For FeS2 (Pnnm), the aim is to locate the biaxial strain in the (001) plane at which the in-plane stress equals 6.289 GPa within 0.700 GPa. The runs below were done with PBE in CP2K. Calculations for this entry are available only at -2, -1, +1 and +2 %.

The opening run is made at −1 % and comes out at −3.623 GPa.
The value so far is too low, and since more stretching needs more tensile stress, the next setting to try is +2 %, which gives 6.215 GPa.
This meets the target of 6.289 GPa within the tolerance, and the search is complete.